# Search among crystals that contain vanadium for a crystal with a set density of states near the Fermi level

Among 17 crystals that contain vanadium, a crystal with a density of states near the Fermi level of 0.496 states/eV per atom, within 0.040 states/eV per atom, is sought. Candidates are calculated one after the other with PBEsol in VASP.

Values of mean nearest-neighbour distance from earlier calculations are given below for each candidate.

```
candidate  structure  mean nearest-neighbour distance (Å)
HfV2CN2         P3m1                                 2.10
Ti2VMn4W        R-3m                                 2.49
VW2N3           Immm                                 2.08
V3Cu           Pm-3n                                 2.39
TiVO4           Cmmm                                 1.92
Hf3VN4         Pm-3m                                 2.21
TiNb2VSi4       Pmm2                                 2.56
HfVMn2       Heusler                                 2.58
ScVHg           I4mm                                 2.87
VNi2PtSi4         Pm                                 2.31
SrCaZrVO6      F-43m                                 2.09
VS         rock salt                                 2.41
VMnSi2          P2_1                                 2.31
Sc2V2CuPt     P4/mmm                                 2.71
V3WN4          P-3m1                                 2.06
VMoTe4          P2/m                                 2.68
Ta2NbVC2        P3m1                                 2.13
```

For crystals that contain vanadium, it is known from earlier results that a larger mean nearest-neighbour distance mostly goes with a higher density of states near the Fermi level. Candidates are chosen with this in mind. A first calculation was made for Sc2V2CuPt, giving 0.937 states/eV per atom. The last result lies above the target, which points to a crystal with a smaller mean nearest-neighbour distance. V3Cu, at 2.39 Å, produces 1.628 states/eV per atom. With V3Cu, the result moved in the wrong direction, contrary to the rule of thumb. The mean nearest-neighbour distance alone is evidently not decisive, and the search was carried on. Since the result was too high, TiVO4 was chosen next for its smaller mean nearest-neighbour distance of 1.92 Å. A value of 0.464 states/eV per atom was obtained. The target is reached with TiVO4, whose result is 0.464 states/eV per atom, after three runs.